**Identification of a crystal with a target elastic constant C11 among crystals of three elements**

The aim was to find which of 12 crystals of three elements has an elastic constant C11 of 197.8 GPa to within 8.0 GPa. Candidates were calculated one after another with VASP at the PBEsol level. The volume per atom of each candidate, as known from earlier calculations, is listed in the following table.

```
candidate  structure  volume per atom (Å³)
Fe2CoRh      Heusler                  12.1
Sn2SeS        P4/mmm                  25.1
Hf2CN4         P-3m1                  12.1
GaInN2         P-4m2                  13.3
Cd5Se4S          R3m                  27.5
LaPtSb         P-6m2                  24.7
SrMgSi        P4/nmm                  25.2
Ga4SbP3       P6_3mc                  21.9
LiGaSe2        I-42d                  23.0
Ga3P2N         I-4m2                  16.8
ZrAl2Cu       P4/nmm                  16.3
TlCuTe2        I-42d                  30.6
```

Among crystals of three elements, a larger volume per atom has been found in earlier results to go mostly with a lower elastic constant C11, and the selection was guided accordingly.

1. Initially, Cd5Se4S was calculated, and its elastic constant C11 was found to be 80.0 GPa.
2. This result is too low, so a crystal with a smaller volume per atom was chosen next: Ga3P2N, whose volume per atom is 16.8 Å³. It gave 202.3 GPa.

This crystal matches the target of 197.8 GPa within the tolerance and was accordingly taken as the result of the search.